At which shear strain between [1-100] and [11-20] does the mean nearest-neighbour distance of SnGeSiC (R3m) reach 2.0919 Å, to within 0.0006 Å? Calculations with PBEsol in VASP are used to find out. Only the settings 0, +1.5, +3 and +4.5 % are available for calculation.

The first run, at 0 %, gives 2.0936 Å.

With the first setting already at the limit of the range and its result too high, every remaining candidate lies on one side. Next in line is +1.5 %, with a result of 2.0906 Å. Since 0 % and +1.5 % are adjacent settings whose results lie on opposite sides of 2.0919 Å, and neither is close enough, no setting satisfies the tolerance. The best available is +1.5 %, which gives 2.0906 Å. Linear interpolation suggests the target would lie at about +0.8 %.